Mean nearest-neighbour distance of Nb (bcc) as a function of biaxial strain in the (001) plane

At what biaxial strain in the (001) plane does the mean nearest-neighbour distance of Nb (bcc) come to 2.825 Å, to within 0.001 Å? I looked for it with PBEsol, run in VASP. At the moment the only settings I can compute are -1, 0, +1 and +2 %.

I started at +1 %. That gives 2.841 Å. Right now the value is too high. Since stretching a crystal usually moves its atoms apart, I moved to -1 %. The value there is 2.825 Å. This one is within the tolerance. The search is finished.